At which share of Ga replaced by Al does the effective electron mass of Ga2In2SeS3 (single layer) reach 0.246 mₑ, within 0.006 mₑ? Calculations with PBEsol+D3 in SIESTA answer this. Geometries come from a prior relaxation with r2SCAN. The choice of setting is restricted to 0, 25, 50, 75 and 100 %.

At 100 %, the first result is 0.707 mₑ. With the first run at an extreme setting giving too high a value, the search can continue on one side only. It continues with 75 %, which gives 0.276 mₑ. Moving further in the same direction, a run at 25 % gives 0.226 mₑ. A linear estimate from the last two runs puts the target near 45 %. The closest setting available is 50 %, which gives 0.242 mₑ. The target 0.246 mₑ is met within the tolerance, which ends the search after four runs.